## A crystal of specified volume per atom from crystals that contain tellurium

Among 16 crystals that contain tellurium, one with a volume per atom of 23.836 Å³, within 0.500 Å³, is sought. Candidates are calculated one at a time with r2SCAN+D3(BJ)-ATM in the unnamed code. The mean atomic mass of each candidate is already known:

| candidate | mean atomic mass (u) |
|---|---|
| MoTeSe (Pnma) | 100.8 |
| MoTeSe (R3m) | 100.8 |
| InCuTe2 (P-4m2) | 108.4 |
| Hg4Te3S (Pmm2) | 152.2 |
| Hg4Te3Se (P-43m) | 158.0 |
| La3Te2S (I4/mmm) | 117.3 |
| SnTeS (P4_2mc) | 92.8 |
| Na2LiCuTe2 (P-6m2) | 61.9 |
| LiBiTeO6 (Imma) | 48.8 |
| CaTe (rock salt) | 83.8 |
| Ga3InTe2Se2 (P3m1) | 92.1 |
| Mg2Zn2CdTe5 (Imm2) | 93.0 |
| CdHgTeSe (Pmm2) | 129.9 |
| TeH2C6S2I2 (P-1) | 40.0 |
| BeCdTeSe (Pmm2) | 82.0 |
| GeSbTe3 (R-3) | 115.4 |

Earlier results for crystals that contain tellurium show that a higher mean atomic mass mostly goes with a larger volume per atom. This guides the choice among the candidates. The first candidate is LiBiTeO6, with a volume per atom of 15.310 Å³. This is too low, so a crystal with a higher mean atomic mass comes next: MoTeSe (Pnma), with 100.8 u. It gives 23.628 Å³. The result is within the tolerance, and this crystal is the one sought.